# Finding a crystal with a given mean nearest-neighbour distance among crystals that contain yttrium

Aim of this series: pick out, from 9 crystals that contain yttrium, a crystal with a mean nearest-neighbour distance of 2.59 Å within 0.05 Å, calculating one candidate at a time with PET-MAD-S 1.6 in UPET 0.3.1.

Candidates, with their mean atomic mass already known:

```
candidate,structure,mean atomic mass (u)
Lu3YMg2,C2,110
CaY,CsCl type,64
YAlSi,Cmcm,48
Y3Al2BN6,P3m1,35
LaYCF,R3m,65
Cs2LaYZn2Te6,C2/m,116
Y2ClF,R3m,58
YAl2GaN4,P-42m,34
Y4Mg2Ge3Sb,Amm2,74
```

Among crystals that contain yttrium, a higher mean atomic mass had mostly gone with a larger mean nearest-neighbour distance in earlier results. The search was steered by this.

A first calculation on YAl2GaN4 gave a mean nearest-neighbour distance of 1.97 Å. Too low, so a crystal with a higher mean atomic mass was taken next: LaYCF (mean atomic mass 65 u). It gave 2.54 Å. That matched the target of 2.59 Å within the tolerance, and the search among crystals stopped here.